We seek, among 12 crystals that contain sulfur, a crystal with a formation energy of -0.301 eV/atom. A deviation of 0.050 eV/atom is accepted. Each candidate is calculated separately with PBEsol, using GPAW 26.7.0.

Each candidate is listed with its mean atomic mass, which is known beforehand.

```json
[
  {"candidate": "Y2Ti2S3O3", "structure": "P-4m2", "mean atomic mass (u)": 42},
  {"candidate": "HfTiS4", "structure": "Cmmm", "mean atomic mass (u)": 59},
  {"candidate": "HgSnS2", "structure": "R-3m", "mean atomic mass (u)": 96},
  {"candidate": "Pb6Te2Se3S", "structure": "Pm", "mean atomic mass (u)": 147},
  {"candidate": "GeS2", "structure": "P4_12_12", "mean atomic mass (u)": 46},
  {"candidate": "Te8S", "structure": "C2", "mean atomic mass (u)": 117},
  {"candidate": "CsCuS2", "structure": "Cmcm", "mean atomic mass (u)": 65},
  {"candidate": "K2MnCdCu2S4", "structure": "P-4m2", "mean atomic mass (u)": 50},
  {"candidate": "Ba3AsPS8", "structure": "P3m1", "mean atomic mass (u)": 60},
  {"candidate": "CuAgS", "structure": "Cmcm", "mean atomic mass (u)": 68},
  {"candidate": "RhMoS2O2", "structure": "Cmmm", "mean atomic mass (u)": 49},
  {"candidate": "Sn3SeS2", "structure": "C2/m", "mean atomic mass (u)": 83}
]
```

Earlier results for crystals that contain sulfur show a pattern. Those with a higher mean atomic mass mostly have a higher formation energy. This guides the choice of candidates.

1. The first candidate is HfTiS4. Its formation energy comes out as -1.349 eV/atom.
2. The result lies below the target. We therefore turn to a crystal with a higher mean atomic mass: Te8S, at 117 u. Its value is 0.006 eV/atom.
3. A linear estimate from the last two results points to a mean atomic mass near 104 u. The closest candidate left is HgSnS2, with 96 u. Its value is -0.292 eV/atom.

With this result the target is met. The search ends here.